At what pressure is the change in volume per atom of Ti8CN3 (P2/m) equal to -1.4 %, within 0.2 %? PBEsol calculations in VASP 6.6.1 give the answer. The available settings are 3, 6, 9 and 12 GPa, and no others can be run.

The first run, at 6 GPa, gives -2.6 %. That is too low, and one run does not show which way to go. A second run at 12 GPa gives -4.9 %. By a straight line through the last two points, the target lies at about 2.9 GPa. 3 GPa is the nearest setting and gives -1.4 %. Close enough to the target. Search finished after three runs.